The biaxial strain in the plane normal to [001] required for Li2O (antifluorite) to have a band gap of 4.75 eV, within a tolerance of 0.01 eV, is found through a series of PBE calculations in the unnamed plane-wave code. Runs can be carried out at -1.02, 0, +1.98 and +3.14 %, and at no other setting.

At 0 %, the initial run gives 4.98 eV. The value is above the target, but one result cannot show how the setting should change. A second run at −1.02 % gives 4.99 eV. Because the previous step led away from the target, the setting is changed to +1.98 %, on the opposite side. The result is 4.83 eV. By a linear estimate through the last two points, the target lies at about +3.5 %. The next run therefore uses +3.14 % and gives 4.75 eV. With the result inside the tolerance, the search is complete after four runs.